**Searching crystals that contain molybdenum for a chosen minimum direct gap**

This search goes through 11 crystals that contain molybdenum to find one with a minimum direct gap of 0.64 eV, within 0.03 eV. The minimum direct gap is calculated with rev-vdW-DF2 in Quantum ESPRESSO 7.5, one candidate at a time. Before we start, let's look at the formation energy of each candidate, as found in earlier calculations.

| candidate | formation energy (eV/atom) |
|---|---|
| Mo4TeS7 (R3m) | −0.9242 |
| Mo4Te7Se (Pm) | −0.2693 |
| MoTeS (Pm) | −0.5952 |
| WMoSe2S2 (P-6m2) | −0.8127 |
| Mo4Te5SeS2 (Pm) | −0.4455 |
| WMo3Te7Se (P3m1) | −0.2404 |
| MoS2 (P6_3/mmc) | −1.0387 |
| Mo4TeSe7 (Cm) | −0.6170 |
| W3MoTe2Se6 (Pm) | −0.4441 |
| Mo4Te2SeS5 (Cm) | −0.7647 |
| Mo2Te3S (Cm) | −0.3963 |

Among crystals that contain molybdenum, those with a higher formation energy have mostly shown a smaller minimum direct gap in earlier results. That rule guides the choice here. As a first try, Mo4TeSe7 gives 1.06 eV. Because the result is too high, we choose Mo4Te7Se, whose formation energy of −0.2693 eV/atom is higher. Its result is 0.77 eV. The value lies above the target. A crystal with a higher formation energy is therefore next: WMo3Te7Se, whose formation energy is −0.2404 eV/atom. It gives 0.62 eV. This crystal matches the target, which ends the search after three runs.